This section describes a search among 11 crystals of three elements for a Young's modulus of 248.62 GPa, within a tolerance of 10.00 GPa. Each candidate was calculated in turn with PET-OMat-S as implemented in UPET 0.3.1.

The table below gives the volume per atom for each candidate, as obtained in earlier calculations.

| candidate | structure | volume per atom (Å³) |
|---|---|---|
| Zr3Hf2N5 | Immm | 11.9 |
| Zr5AuSn3 | P6_3/mcm | 22.0 |
| RuMoN2 | P6_3/mmc | 10.0 |
| Sc2Te2Se | P-6m2 | 30.9 |
| Mg3H2Cl4 | I4/mmm | 22.4 |
| Co2Cu4Ag | C2/m | 12.5 |
| Hf4Co3Ni | Im-3m | 15.7 |
| ScNbSi4 | F222 | 15.5 |
| Al2NiRu | Heusler | 12.8 |
| Co2Ni5Pt | P4/mmm | 11.5 |
| Co6NiAg | P-6m2 | 11.7 |

In earlier results for crystals of three elements, the volume per atom and the Young's modulus mostly move in opposite directions, so that a larger volume per atom goes with a lower Young's modulus. We use this to pick candidates.

The first candidate is Sc2Te2Se, whose Young's modulus comes out as 45.21 GPa. This is too low, so the next candidate should have a smaller volume per atom. We chose Hf4Co3Ni, with a volume per atom of 15.7 Å³, which gives 123.91 GPa. This is below the target, so we turned to RuMoN2, whose volume per atom of 10.0 Å³ is smaller. Its result is 302.30 GPa. The linear estimate based on the last two results is a volume per atom of about 11.7 Å³. We therefore calculated Co6NiAg, whose volume per atom of 11.7 Å³ is the closest among those left, and obtained 192.32 GPa. Fitting a straight line to the last two results gives a volume per atom of about 10.8 Å³ for the target. The next candidate is Co2Ni5Pt (11.5 Å³), the nearest one remaining, which gives 242.57 GPa. With 242.57 GPa, the result for Co2Ni5Pt is within the tolerance, and the search ends after five runs.